Target Young's modulus in crystals of space group Cm: a candidate search

A Young's modulus of 72.47 GPa, with a tolerance of 1.00 GPa, is to be found among 8 crystals of space group Cm. Each candidate is calculated separately with PBEsol in VASP. The following table lists the previously calculated mean nearest-neighbour distance of each candidate.

| candidate | mean nearest-neighbour distance (Å) |
|---|---|
| Cd4SeS3 | 2.540 |
| Mg2Zn2Te3S | 2.529 |
| Al2InBiP2 | 2.453 |
| ZnBe2CdTe2Se2 | 2.371 |
| Be3CdTe4 | 2.482 |
| ZnIn2Se3S | 2.436 |
| In2Se2S | 2.536 |
| AlIn2SbAs2 | 2.561 |

The choice was guided by a trend seen in earlier results for crystals of space group Cm: a larger mean nearest-neighbour distance mostly comes with a lower Young's modulus.

A first calculation for Al2InBiP2 yields 82.74 GPa. The value is too high. A candidate with a larger mean nearest-neighbour distance, Mg2Zn2Te3S at 2.529 Å, was calculated next and yields 47.16 GPa. A straight line through the last two results puts the target at a mean nearest-neighbour distance of about 2.475 Å. Of the remaining candidates, Be3CdTe4 comes nearest (2.482 Å), and it gives 71.90 GPa. This is therefore the crystal that was being looked for, with the target of 72.47 GPa met within tolerance.